For ZnTe (zinc blende), the biaxial strain in the (001) plane is sought at which the minimum direct gap equals 1.24 eV to within 0.01 eV. Each run uses PBEsol in VASP 6.6.1. The available settings are limited to 0, +1, +2 and +3 %.

At +1 %, the first run yields 1.14 eV. This is too low, and one run does not show in which direction to go, so a second run is made at +3 %. It gives 0.96 eV. The last two runs, joined by a straight line, point to about −0.1 %. At 0 %, the nearest available setting, the result is 1.24 eV. The result lies within the tolerance, so the search stops here.